Which of the bromine-doped crystals has the wanted substitution energy

Which of these 12 bromine-doped crystals comes to a substitution energy of -0.33 eV, within 0.03 eV? Each is calculated in turn with MACE-MPA-0 using MACE.

The table lists the distance to the site's neighbours of every candidate, taken from earlier calculations.

```
candidate    crystal structure                             defect  mean distance to neighbours (Å)
Zn3Se2S                   P3m1         Br-doped, cell of 24 atoms                           2.6816
Cu2ZnSnSe4               I-42m         Br-doped, cell of 32 atoms                           2.7503
KNaLi2Se2                 P4mm         Br-doped, cell of 24 atoms                           2.7577
Ga2CuAsSe2               I-4m2         Br-doped, cell of 30 atoms                           2.7499
MgHgSe2                 P6_3mc         Br-doped, cell of 32 atoms                           2.9655
ThN                  rock salt         Br-doped, cell of 32 atoms                           2.8025
KSbSe2                    P2/c         Br-doped, cell of 32 atoms                           2.8996
SbAsTe2Se                   C2         Br-doped, cell of 30 atoms                           3.3343
InCuSe2                  I-42d         Br-doped, cell of 32 atoms                           2.8328
Pb4TeSe2S                 Pmmm         Br-doped, cell of 32 atoms                           3.2506
Al2SeS                       –  Br-doped, sheet, cell of 36 atoms                           2.6001
Mg2Cd4Se3S3              P-3m1         Br-doped, cell of 36 atoms                           2.9168
```

The choice of candidate follows a pattern seen earlier for bromine-doped crystals. Where the distance to the site's neighbours is larger, the substitution energy is mostly lower. We begin with Br-doped Al2SeS. Its substitution energy comes out as 0.36 eV. Too high. The next candidate should have a larger distance to the site's neighbours, so we take Br-doped Cu2ZnSnSe4 (2.7503 Å). Its result is 0.10 eV. The last two results, joined by a straight line, reach the target at a distance to the site's neighbours of about 2.9987 Å. Next comes Br-doped MgHgSe2, the closest left at 2.9655 Å, which gives -0.29 eV. The result is above the target. We turn to Br-doped Pb4TeSe2S, whose distance to the site's neighbours is larger at 3.2506 Å, and obtain -0.33 eV. This result lies within the tolerance, which identifies the crystal being searched for.